The question is which of 15 crystals that contain tellurium reaches a volume per atom of 19.18 Å³, to within 0.90 Å³. Each candidate is calculated in turn using PBE in VASP 6.6.1.

The following table gives the known mean atomic mass of each candidate.

| candidate | mean atomic mass (u) |
|---|---|
| SiTe2S6 (Fm-3m) | 53 |
| Be3Te2 (Pm-3m) | 56 |
| Ti2TeO (P-3m1) | 60 |
| GaBiTe2Se (P3m1) | 123 |
| Hf2SnTe6 (R-3) | 138 |
| Ti2PtTe2 (P6mm) | 109 |
| Te3O2 (R-3m) | 83 |
| ZrNbTe3 (R32) | 113 |
| NiTe (NiAs type) | 93 |
| Sn2TeS3 (P-3m1) | 77 |
| Mg3Te2O (P-62m) | 57 |
| Be7Te (I4/mmm) | 24 |
| BaTe (CsCl type) | 132 |
| Mg3Te2O (P-3m1) | 57 |
| Mg5Te2 (R3m) | 54 |

The next candidate was chosen using a trend from earlier results for crystals that contain tellurium: a higher mean atomic mass mostly goes with a larger volume per atom.

Starting with GaBiTe2Se, the calculated volume per atom is 30.13 Å³.

The result is above the target, so we choose a crystal with a lower mean atomic mass, namely Sn2TeS3 (77 u). It gives 24.17 Å³.

Because this is too high, we move to a lower mean atomic mass and calculate Mg5Te2, whose mean atomic mass is 54 u. This gives 26.12 Å³.

The result for Mg5Te2 moved away from the target, against the rule of thumb, so the mean atomic mass is not all that counts. The search continues. Since the value is too high, the next candidate is Be7Te, with a lower mean atomic mass of 24 u. Its result is 17.11 Å³.

Since the value is too low, the next candidate is SiTe2S6, with a higher mean atomic mass of 53 u. Its result is 19.27 Å³.

The search stopped here, since this crystal gives the required value within the tolerance.